This search aims to find the biaxial strain in the (0001) plane at which Bi2Te3 (R-3m) attains a minimum direct gap of 0.23 eV, to within 0.01 eV, using WC calculations in FLEUR MaX-R8.1. Before these calculations, the structures had been relaxed with PBE+D3(BJ). Because the runs could be performed only at -1.5, -0.75, 0 and +0.75 %, the search for the wanted value is restricted to these settings.

We begin at +0.75 %, which yields 0.15 eV. With the first run at a limit of the range and its value too low, the search could move in one direction only. It turned next to 0 %, and the result was 0.19 eV.

A linear estimate from the last two runs points to about −0.75 %, so we run at −0.75 %, the closest available setting, and obtain 0.23 eV. This lies within the tolerance, so the search ends here.

For reference, the runs discussed so far are gathered below in the sequence in which they were performed.

| strain (%) | minimum direct gap (eV) |
|---|---|
| 0.75 | 0.15 |
| 0 | 0.19 |
| −0.75 | 0.23 |